Objective: find the biaxial strain in the (001) plane at which the in-plane stress of MgZnO2 (Cm) reaches -5.96 GPa, within 0.50 GPa. Method: PBEsol calculations in VASP. Only the settings -3, -1.5, +1.5 and +3 % can be run.

At -1.5 %, the first result is -2.78 GPa.

More stretching needs more tensile stress. With the value too high, this points to -3 % as the next setting. Result: -5.77 GPa. The target of -5.96 GPa is met at -3 %, with -5.77 GPa.